# K2PO3F (Pnma): adjusting the strain along [100] under uniaxial stress to match a given mean nearest-neighbour distance

Here is a search problem. For K2PO3F (Pnma), at which strain along [100] under uniaxial stress does the mean nearest-neighbour distance come to 1.8610 Å within 0.0009 Å? The runs use r2SCAN in VASP 6.6.1. Only the settings -1.2, 0, +1.2 and +2.4 % are open to us, so we work with these.

As a starting point we take 0 %, which gives 1.8548 Å. The current value is too low, and stretching a crystal usually moves its atoms apart. Both together point to +2.4 % as the next setting. Running it gives 1.8670 Å. A linear estimate from the last two runs puts the target at roughly +1.2 %. The nearest setting we can use is +1.2 %, which gives 1.8606 Å. We are within the tolerance now, and the search stops.